## Tuning the in-plane stress of Sc2GaInO6 (P-3m1) by biaxial strain in the (0001) plane

Calculations with SevenNet-0 in SevenNet are used to find at which biaxial strain in the (0001) plane the in-plane stress of Sc2GaInO6 (P-3m1) equals −3.885 GPa, within 0.800 GPa. Calculations are available only at -2, -1, +1 and +2 %.

Starting at −2 %, the result is −8.243 GPa. So far the value is too low. It is known that more stretching needs more tensile stress, and this points to −1 % as the next setting. The calculation there gives −3.947 GPa. The result is within the tolerance, and with that the search is complete after two runs.